This search looks for the biaxial strain in the (001) plane that brings the strain normal to the plane of CaGaN (P4/nmm) to 0.331 %, within 0.060 %, using LDA in CP2K. Possible settings: -1.6, -0.8, +0.8 and +1.6 % only.

A first calculation at -1.6 % yields 0.601 %.

Next run: +0.8 %, chosen because the value is too high and a crystal that is stretched in a plane usually gets thinner across it. It gives -0.323 %.

Drawing a straight line through the last two results puts the target near -0.90 %. Next run at -0.8 %, the nearest available, gives 0.289 %.

Close enough to 0.331 %, and the search stops here.